The target is a mean nearest-neighbour distance of 2.2315 Å for Hf2Pb2N3F3 (Pmmm), with a tolerance of 0.0040 Å. The setting varied is pressure, and each point is calculated with PBE in SIESTA. The accessible settings are limited to 0, 4, 8, 12 and 16 GPa.

The search begins at 0 GPa, with a result of 2.2696 Å. The search moves to 8 GPa, because the value is too high and pressure usually brings the atoms closer together. The result there is 2.2294 Å. With the result this close to 2.2315 Å, within the tolerance, no further runs are needed. The search took two runs. The interpolated setting for exactly 2.2315 Å is about 7.58 GPa.